At which biaxial strain in the (0001) plane does the density of Ba3CaRu2O9 (P-3m1) reach 6.380 g/cm³, within 0.020 g/cm³? We answer this with PBEsol calculations in Quantum ESPRESSO. Only the settings -2, -1, 0, +1 and +2 % are available for runs.

The search begins at 0 %, with a result of 6.525 g/cm³. It is known that stretching a crystal usually lowers its density. The value so far is too high, so the next run uses +2 %, with a result of 6.371 g/cm³. This falls within the tolerance. The search is complete after two runs. An interpolation between the runs places exactly 6.380 g/cm³ at about +1.88 %.